Using LDA in GPAW, we calculate the band gap of 9 crystals that contain indium one at a time until we find one that reaches 0.967 eV within 0.070 eV. All crystal structures had first been relaxed with PBEsol, and the calculations were then carried out on those structures.

To steer the search we use the mean atomic mass, which is already known for every candidate, as shown in the table below.

```
candidate    structure  mean atomic mass (u)
AlInO3             R3c                 37.96
In2GeSnO6           R3                 51.70
Hf4In2CN         P-3m1                121.20
AlInSbP            R3m                 73.63
Al2GaIn3Sb6         Cm                 99.89
ScGaIn2N4           Cm                 50.04
Sc3GaInN5           Cm                 38.94
In2Cu             Amm2                 97.73
Al2GaInN4           Pm                 36.82
```

Earlier results for crystals that contain indium show that those with a higher mean atomic mass mostly have a smaller band gap, and this guides our choice among the candidates.

1. For the first candidate, Al2GaIn3Sb6, the band gap comes to 0.000 eV.
2. Since the value is too low, the search turns to a lower mean atomic mass, choosing AlInSbP (73.63 u). It gives 0.000 eV.
3. As the last result is too low, we pick Sc3GaInN5, whose mean atomic mass of 38.94 u is lower, and find 0.975 eV.

This crystal thus meets the target of 0.967 eV within the tolerance, and the search is complete after three runs.